We seek the biaxial strain in the (0001) plane at which Co2Ir (CdI2 type) has a volume per atom of 12.321 Å³ (tolerance 0.020 Å³). The volume per atom is calculated with PBEsol, using VASP. Restrict the search to 0, +0.8, +1.6 and +2.4 %, since these are the only settings at which runs can be carried out.

A first calculation at 0 % yields 11.899 Å³. At present the value is too low. It is known that stretching a crystal usually gives it more volume, so the search moves to +1.6 %. This gives 12.183 Å³.

A straight line through the two latest results meets the target near +2.38 %, so the next run is at +2.4 %: 12.324 Å³. The result agrees with the target of 12.321 Å³ within the tolerance, so no further runs are needed.